This search looks for the biaxial strain in the (0001) plane that gives SiC (R3m) a density of 3.189 g/cm³, within 0.009 g/cm³. All runs use Tersoff in LAMMPS. The choice is limited to -1, 0, +1 and +2 %. Runs at other settings are not possible.

The first run is at 0 %. It gives 3.301 g/cm³. Stretching a crystal usually lowers its density. The value so far is too high. So +1 % is tried next. It gives 3.242 g/cm³.

A straight line through the last two runs reaches the target at about +1.9 %. The nearest available setting is +2 %. It gives 3.184 g/cm³. The target was 3.189 g/cm³. This result is within the tolerance. No further runs are needed.